## Strain along [001] under uniaxial stress as a control parameter for the transverse strain of Ti2FeMo (P2/m)

This protocol describes a search for the strain along [001] under uniaxial stress at which the transverse strain of Ti2FeMo (P2/m) equals 0.61 % within 0.06 %. All runs use PBE in Quantum ESPRESSO. Each run must use one of the settings -2, -1, +1 and +2 %. Other settings are not available.

The first run, at +1 %, gives -0.31 %. Known from physics: a crystal that is stretched in one direction usually shrinks across it. With the current value too low, the search moves to -1 % and obtains 0.32 %.

A straight line through the last two runs reaches the target at about -1.9 %. The nearest available setting is -2 %, which gives 0.64 %. With this, the target of 0.61 % is met within the tolerance, and the search stops.